## Picking a crystal with a set band gap from crystals of space group R3c

The question is which of 8 crystals of space group R3c has a band gap of 2.79 eV, within 0.07 eV. The band gap is calculated with r2SCAN+D4 in VASP, one candidate at a time. The crystal structures had been relaxed with PBEsol before these calculations.

Below is the mean atomic mass of each candidate, which is known in advance.

```
candidate  mean atomic mass (u)
GaInO3                     46.5
Na3SbS3                    41.0
In3SbS3                    80.3
AlGaO3                     28.9
K3SbS3                     47.9
Ag3SbS3                    77.4
AlInO3                     38.0
Li3SbS3                    34.1
```

Going by earlier results for crystals of space group R3c, those with a higher mean atomic mass mostly have a smaller band gap. This guides which one to try.

For AlInO3, the first candidate, the calculation gives 3.10 eV. Too high. Moving to a higher mean atomic mass, the next candidate is Na3SbS3 at 41.0 u, giving 2.80 eV. Close enough: this is the crystal that was wanted.